### BN (P6_3/mmc): locating a target minimum direct gap as a function of biaxial strain in the (0001) plane

This search addresses the biaxial strain in the (0001) plane at which BN (P6_3/mmc) attains a minimum direct gap of 3.43 eV (tolerance 0.01 eV), using DFTB+ 25.1 at the non-SCC DFTB+LJ level. Structural relaxation was performed separately, using rev-vdW-DF2, before the properties were computed. Only the settings -2.4, -1.2, 0, +1.2 and +2.4 % were accessible to the calculations.

An initial run at 0 % yields 3.40 eV.

Since the value is too low and its dependence on the setting is not yet known, a run at +2.4 % is added, giving 3.35 eV.

From a straight line through the two most recent results, the target is expected at about -1.4 %. At -1.2 %, the nearest available setting, 3.43 eV is obtained.

With 3.43 eV at -1.2 %, the target is reached. In total, three runs were required.